## Crystals that contain germanium screened for effective hole mass

Goal: find, among 14 crystals that contain germanium, a crystal whose effective hole mass is within 0.08 mₑ of 0.50 mₑ. The effective hole mass of each candidate is calculated separately with PBEsol in GPAW 26.7.0. The table below lists the minimum direct gap of every candidate, taken from earlier calculations.

```
candidate	structure	minimum direct gap (eV)
Ge6Te5S	P1	0.560
Ba2MgGe2O7	P-42_1m	3.745
ZnGeO3	R-3	2.482
Ti2Pt2SiGe	R3m	1.202
K2Ge2I3Br3	Cm	0.582
Si3Ge5Sn2	C2	0.618
CsGeI2Cl	Pmm2	0.658
TiGe3O8	C2/m	1.919
Si2GeSnO8	C2/m	2.506
SiGe2SnO8	Imm2	1.708
CsGeCl3	cubic perovskite	0.536
Ba3GeSe4	P4/mmm	1.237
Rb2Ge2I3Br3	Cm	0.437
Si4Ge5Sn	I-4	1.097
```

Earlier results for crystals that contain germanium show that those with a larger minimum direct gap mostly have a larger effective hole mass. This guides the choice of candidates.

For Ge6Te5S, the first candidate, the effective hole mass comes out at 0.16 mₑ. To bring the value up, CsGeI2Cl is chosen for its larger minimum direct gap of 0.658 eV. It yields 0.09 mₑ. Against expectation, CsGeI2Cl moves the result away from the target. The minimum direct gap is therefore not the only factor, and further candidates follow. Since the value is below the target, the next candidate has a larger minimum direct gap: Si4Ge5Sn at 1.097 eV, giving 0.12 mₑ. Too low. Next is Ba3GeSe4, whose minimum direct gap is larger at 1.237 eV. Result: 0.51 mₑ. With this result the crystal in question is found, after four runs.